# Using the share of Si replaced by Sn to reach a target density for SiGe (zinc blende)

In this example, the question is at which share of Si replaced by Sn the density of SiGe (zinc blende) reaches 5.2 g/cm³, within 0.1 g/cm³. To answer it, we run calculations with GFN1-xTB in tblite 0.8.0. You cannot pick any value you like here. Runs are possible at 0, 25, 50 and 75 %, and at no other settings.

As a first run, we take 0 %. This gives 3.6 g/cm³.

Because we started at an extreme setting and the result was too low, there is only one direction left to go. Next comes 25 %, which gives 4.3 g/cm³.

Using a straight line through the two latest results, the estimate is about 57 %. The closest setting we can use is 50 %, and it yields 4.8 g/cm³.

Next, we draw a straight line through the last two points. It meets the target near 70 %, so we run at 75 %, the closest setting, and get 5.3 g/cm³.

Here the result matches the target of 5.2 g/cm³ within the tolerance, and the search ends.